## Electron affinity of GeSnSb4Te8 (single layer) as a function of share of Te replaced by Se

This section determines the share of Te replaced by Se at which GeSnSb4Te8 (single layer) has an electron affinity of 4.68 eV, within 0.02 eV, using PBE in VASP 6.6.1. Structural relaxation preceded the calculations and was done with PBEsol. Runs are restricted to 0, 25, 50, 75 and 100 %, and no intermediate settings can be computed.

The first run, at 100 %, gives 4.77 eV.

A value that is too high, from a first run at an extreme setting, leaves settings on one side only. Next in line was 50 %, which gave 4.63 eV.

From a linear estimate through the last two runs, the target lies at about 68 %. The closest setting, 75 %, gives 4.74 eV.

The search ends without a match. Between 50 % and 75 %, which are neighbours among the available settings, the target of 4.68 eV is bracketed, yet both results miss the tolerance. The nearer one belongs to 50 % (4.63 eV), and linear interpolation puts the target at about 61 %.